## Finding the shear strain between [11-20] and [1-100] that gives Sn2SeS3 (P3m1) the wanted band gap

We're searching for the shear strain between [11-20] and [1-100] that gives Sn2SeS3 (P3m1) a band gap of 0.45 eV, plus or minus 0.01 eV, by running LDA in FLEUR at several settings. The structures weren't relaxed again. They had been relaxed with PBE+D3(BJ) before. Runs exist for 0, +0.75, +1.5 and +2.25 %. Those are the only settings we can pick from.

So first we try +1.5 %. That gives 0.35 eV.

We're below the target, and from one run we can't see which way to go. The next run, at +0.75 %, gives 0.40 eV.

Using a straight line through the two latest runs, we'd expect the target at about 0.00 %. We run the nearest setting, 0 %, and get 0.45 eV.

This result is within the tolerance, which ends the search.